Effect of biaxial strain in the (0001) plane on the band gap of Si7SnC8 (P3m1)

To find the biaxial strain in the (0001) plane that gives Si7SnC8 (P3m1) a band gap of 1.14 eV (within 0.03 eV), we ran a series of r2SCAN calculations in GPAW. Keep in mind that the calculations are available at -1.6, -0.8, 0, +0.8 and +1.6 % and at no other settings.

We start at 0 %. This gives 1.26 eV.

Too high. One run is not enough to know which way to go, so the next run is at +1.6 %. It gives 1.49 eV.

A straight line through the last two runs reaches the target at about -0.83 %. The nearest available setting is -0.8 %, which gives 1.13 eV.

This falls inside the tolerance, so no further runs are needed. In total the search took three runs.

Below is the complete list of runs, kept in the order in which they were done.

| strain (%) | band gap (eV) |
|---|---|
| 0 | 1.26 |
| 1.6 | 1.49 |
| -0.8 | 1.13 |